**Finding the strain along [0001] under uniaxial stress at which TaN (WC type) has the desired volume per atom**

Runs with PBEsol in CP2K were used to locate the strain along [0001] under uniaxial stress at which the volume per atom of TaN (WC type) equals 10.639 Å³ to within 0.020 Å³. Only 0, +1.2, +2.4 and +3.6 % are available as settings for the runs.

The first run is at 0 % and gives 10.593 Å³. So far the value is too low. The next setting follows from the fact that stretching a crystal usually gives it more volume, which points to +1.2 %. Its result is 10.679 Å³. Neither 0 % nor +1.2 % gets within the tolerance of the target value 10.639 Å³, although the target lies between their results and no setting lies between them. +1.2 % is nearer, at 10.679 Å³. Linear interpolation between the two gives about +0.6 %.